## Which of the crystals that contain selenium has the maximum zone-centre phonon frequency without LO shift we are after?

In this example we search 9 crystals that contain selenium for one with a maximum zone-centre phonon frequency without LO shift of 202 cm⁻¹, within 3 cm⁻¹. Each candidate's maximum zone-centre phonon frequency without LO shift is calculated in turn with PET-MAD-S 1.6 in UPET. Here is the mean nearest-neighbour distance of each candidate, as found in earlier calculations.

| candidate | structure | mean nearest-neighbour distance (Å) |
|---|---|---|
| MoTe2Se9 | Cmmm | 2.501 |
| Ga4CdSb4Se | R3m | 2.619 |
| Pb5Te4Se | C2/m | 3.196 |
| Sb2As2Te5Se | Pm | 2.823 |
| Zn4TeSe3 | Cm | 2.480 |
| Zn5SnTeSe5 | P3m1 | 2.496 |
| MgCdSn3Se5 | Cm | 2.808 |
| Hg5SeS4 | I-4m2 | 2.584 |
| Cd6TeSe3S2 | Pm | 2.610 |

Earlier results for crystals that contain selenium show that those with a larger mean nearest-neighbour distance mostly have a lower maximum zone-centre phonon frequency without LO shift. We use this to guide our choice.

1. First, MoTe2Se9: the calculation gives 297 cm⁻¹.
2. Since the value is too high, we look for a larger mean nearest-neighbour distance. Sb2As2Te5Se has 2.823 Å, and its result is 202 cm⁻¹.

That is close enough to the target of 202 cm⁻¹, so the search ends with this crystal.